## Which share of Ge replaced by Si gives GeSn (I-4m2) the wanted mean nearest-neighbour distance?

Here I looked for the share of Ge replaced by Si that gives GeSn (I-4m2) a mean nearest-neighbour distance of 2.538 Å, allowing a deviation of 0.004 Å. All runs used PBEsol in GPAW 26.7.0. Since the calculations can only be done at 0, 33.3, 66.7 and 100 %, the question really comes down to which of these settings gets closest.

A first run at 66.7 % gives 2.568 Å. That is too high, and one run alone does not tell which way to go, so the second run is at 0 %. It gives 2.612 Å. This took the result further from the target. The next run is therefore on the other side, at 100 %, giving 2.540 Å. This result is within the tolerance, which ends the search.

Here are the same runs again as a table, in the order they were done.

```
share replaced (%)	mean nearest-neighbour distance (Å)
66.7	2.568
0	2.612
100	2.540
```